### A survey of crystals that contain titanium for a chosen maximum zone-centre phonon frequency without LO shift

We search among 14 crystals that contain titanium for one whose maximum zone-centre phonon frequency without LO shift equals 334.68 cm⁻¹ to within 20.00 cm⁻¹. Each candidate is calculated in turn, using SevenNet-0 in SevenNet.

Before the search begins, it helps to recall the mean nearest-neighbour distance of each candidate, which earlier calculations have already provided. These values are given in the following table.

\begin{tabular}{lrr}
\hline
candidate & structure & mean nearest-neighbour distance (Å) \\
\hline
TiNi2Pt & Heusler & 2.5728 \\
Ti3V3Si2Ge & P-6 & 2.5077 \\
TiGa3N4 & Pm-3m & 2.1399 \\
TiCd2 & P6\_3/mmc & 2.8571 \\
CaTi2PbO6 & Imm2 & 2.0267 \\
TiTaVN3 & P-6 & 2.0329 \\
TiTaAl2 & Pmmm & 2.7869 \\
Sc2TiAlO6 & Fm-3m & 2.0004 \\
Hf2TiC3 & P-3m1 & 2.2655 \\
TiNbSiGe & Pm & 2.5487 \\
TiNi2MoSi2 & Pmc2\_1 & 2.3850 \\
BaTiAl2O6 & Imm2 & 1.9446 \\
SrTiSeO2 & Pmm2 & 2.1957 \\
TiIr2RuO8 & Cmm2 & 1.9746 \\
\hline
\end{tabular}

Among crystals that contain titanium, a larger mean nearest-neighbour distance has mostly gone together with a lower maximum zone-centre phonon frequency without LO shift in earlier results, and the search uses this to decide which candidate to try.

Our first calculation is for TiTaAl2, and it returns a maximum zone-centre phonon frequency without LO shift of 299.18 cm⁻¹. Because the last value is too low, the next candidate should have a smaller mean nearest-neighbour distance. TiNbSiGe, at 2.5487 Å, is chosen and yields 341.02 cm⁻¹. This crystal is therefore the one the search was looking for.